# Al5In2Sb4AsP2 (Cm): strain along [100] under uniaxial stress required for a target uniaxial stress

Aim: find the strain along [100] under uniaxial stress at which Al5In2Sb4AsP2 (Cm) has a uniaxial stress of −0.3 GPa, within 0.1 GPa. Calculations with PBEsol in the unnamed plane-wave code. The calculations can be done at -1, -0.5, +0.5 and +1 % and at no other settings.

Initial setting +1 %. Result: 0.6 GPa. With the value too high, −0.5 % is taken next, since more stretching needs more tensile stress. Obtained: −0.3 GPa. That meets the target: at −0.5 %, −0.3 GPa, after two runs.